Finding the uniaxial strain along x that gives C (diamond) a chosen minimum direct gap

This part searches for a value of the uniaxial strain along x that brings the minimum direct gap of C (diamond) to 5.61 eV. Results within 0.05 eV count as a match. The method is r2SCAN, and the program is the unnamed code. The set of possible settings is 0, +0.79, +1.5 and +3.77 %, and no others can be run.

The first run, at 0 %, gives 5.90 eV.

A value above the target at the end of the range leaves only one direction open. The run with +0.79 % comes next and gives 5.80 eV.

I drew a straight line through the last two results. It meets the target at about +2.29 %. The nearest setting is +1.5 %, which gives 5.71 eV.

The last step went the right way but not far enough. The next run is therefore at +3.77 %, further on. It gives 5.44 eV.

Between +1.5 % and +3.77 % there is no further setting. The target of 5.61 eV lies between their two results. Still, both are outside the tolerance. Of the two, +1.5 % comes closest with 5.71 eV. A linear estimate gives about +2.34 % for the target.